A target band gap of 0.736 eV, with a tolerance of 0.006 eV, is set for WS2 (P6_3/mmc). The required biaxial strain in the (0001) plane is located by calculations with LDA in SIESTA. Runs are possible only at the following settings: -3, -1.5, 0, +1.5 and +3 %.

The first run, at 0 %, gives 0.747 eV. This is too high, and one run does not show which way to go, so a second run is made at -3 %. It gives 0.822 eV. As the result moved away from the target, the next run is placed on the other side, at +3 %, where 0.574 eV is obtained.

Since the target falls between the values at 0 % and +3 %, the next run is made at +1.5 %, between them. It gives 0.732 eV. The result is close enough to 0.736 eV, so the search is ended. In total, four runs were made. For exactly 0.736 eV, interpolation between the runs indicates a setting of about +1.10 %.